This section searches 12 crystals that contain nitrogen for a density of 11.790 g/cm³, with a tolerance of 0.400 g/cm³. The density of each candidate is computed in turn with VASP at the rSCAN level. The following table gives the known mean atomic mass of every candidate.

| candidate | structure | mean atomic mass (u) |
|---|---|---|
| Ti2N2O | Cmc2_1 | 28 |
| TaNb4C2N3 | P-6m2 | 62 |
| Zr2CN | R-3m | 52 |
| CrW7N8 | P3m1 | 91 |
| HfTaN2 | P-6m2 | 97 |
| HfVN2 | P-6m2 | 64 |
| AlIn3N4 | P-43m | 53 |
| ScN | rock salt | 29 |
| AlIn2Sb2N | I-4m2 | 86 |
| Ti2AlN | R3m | 34 |
| HfMoN2 | P-6m2 | 76 |
| HfNbN2 | P-6m2 | 75 |

Earlier results for crystals that contain nitrogen show that those with a higher mean atomic mass mostly have a higher density. This was used to guide the choice. For the first candidate, Zr2CN, the result is 6.897 g/cm³. The result is too low, so a crystal with a higher mean atomic mass is chosen next: HfMoN2, with 76 u. It gives 11.733 g/cm³. The result matches the target of 11.790 g/cm³, so this is the crystal sought. The search took two runs.